Finding the strain along [100] under uniaxial stress that gives ZrO2 (P2_1/c) the wanted density

Question: which strain along [100] under uniaxial stress brings the density of ZrO2 (P2_1/c) to 5.838 g/cm³, within 0.008 g/cm³? We use r2SCAN calculations in the unnamed code to find out. Only the settings -2.4, -1.2, 0, +1.2 and +2.4 % can be used for the runs.

Run 1 is at 0 %. We get 5.778 g/cm³. So far the result is too low. We use a known fact here: stretching a crystal usually lowers its density. This points to −2.4 %, which gives 5.858 g/cm³. The target lies between the results at −2.4 % and 0 %. So we try −1.2 %, which lies between them. The result is 5.816 g/cm³. The target 5.838 g/cm³ lies between the results for −2.4 % and −1.2 %. These two settings are neighbours. Neither result is within the tolerance. The closest is −2.4 %, with 5.858 g/cm³. A straight line between the two results reaches the target at about −1.8 %.